Our goal is a maximum zone-centre phonon frequency without LO shift of 705.0 cm⁻¹, within 20.0 cm⁻¹, among 13 crystals of space group Imm2. We run PET-OMat-S in UPET on one candidate at a time. From earlier calculations we already know the bulk modulus of every candidate. The values are collected here:

```json
[
  {"candidate": "NiPdPtSi6", "bulk modulus (GPa)": 136},
  {"candidate": "Hg5Te4Se", "bulk modulus (GPa)": 32},
  {"candidate": "Sc3CoB2C2", "bulk modulus (GPa)": 154},
  {"candidate": "NaLiAu2Ge2", "bulk modulus (GPa)": 52},
  {"candidate": "YHfCo11", "bulk modulus (GPa)": 151},
  {"candidate": "AlGa2AsP2", "bulk modulus (GPa)": 72},
  {"candidate": "CdHg2S3", "bulk modulus (GPa)": 50},
  {"candidate": "B3SbAsP", "bulk modulus (GPa)": 122},
  {"candidate": "AlGaInSb3", "bulk modulus (GPa)": 42},
  {"candidate": "Nb3CrN4", "bulk modulus (GPa)": 289},
  {"candidate": "Al7As2P3N2", "bulk modulus (GPa)": 94},
  {"candidate": "CoCuAg", "bulk modulus (GPa)": 124},
  {"candidate": "CoIrRuSi6", "bulk modulus (GPa)": 168}
]
```

The choice is guided by what earlier results show for crystals of space group Imm2: where the bulk modulus is higher, the maximum zone-centre phonon frequency without LO shift is mostly higher as well.

First we calculate Hg5Te4Se and get 146.2 cm⁻¹. Too low. We pick Sc3CoB2C2, whose bulk modulus is higher at 154 GPa, and obtain 1095.5 cm⁻¹. A straight line through the last two results puts the target at a bulk modulus of about 104 GPa. Among the remaining candidates, Al7As2P3N2 comes nearest (94 GPa), and it gives 529.8 cm⁻¹. Drawing a straight line through the last two points, we expect the target near a bulk modulus of 113 GPa. We pick B3SbAsP (122 GPa), the nearest remaining, and get 703.4 cm⁻¹. This is the crystal we were looking for, so the search stops here.